Calculations with PET-OMat-S in UPET are used to find the biaxial strain in the (100) plane at which Si8GeC7 (Pm) has a mean nearest-neighbour distance of 1.9264 Å, within 0.0020 Å. Only the settings -1, 0, +1 and +2 % are supported for runs.

The initial run is made at 0 % and gives 1.9164 Å.

+1 % is chosen next because the value is too low and stretching a crystal usually moves its atoms apart. The calculation returns 1.9266 Å.

With this result inside the tolerance, the workflow finishes after two runs.